We look for the biaxial strain in the (0001) plane that brings the minimum direct gap of AlGa2N3 (P3m1) to 2.378 eV, to within 0.005 eV, with PBEsol calculations run in Quantum ESPRESSO. Runs can be done only at -1.5, -0.75, 0, +0.75 and +1.5 %.

At 0 %, the first result is 2.342 eV.

That is too low, and one run does not show which way to go, so a second run follows at +0.75 %: 2.310 eV.

From a straight line through the last two points, the target lies at about -0.84 %. At -0.75 %, the nearest available setting, the run gives 2.366 eV.

Right direction, too small a step. The next run is further on, at -1.5 %, and gives 2.380 eV.

The result is close enough to 2.378 eV, and the search ends here.

Interpolation between runs puts the exact value of 2.378 eV at about -1.393 %.

For reference, the following table collects the runs described above in the order in which they were made.

\begin{tabular}{lr}
\hline
strain (\%) & minimum direct gap (eV) \\
\hline
0 & 2.342 \\
0.75 & 2.310 \\
-0.75 & 2.366 \\
-1.5 & 2.380 \\
\hline
\end{tabular}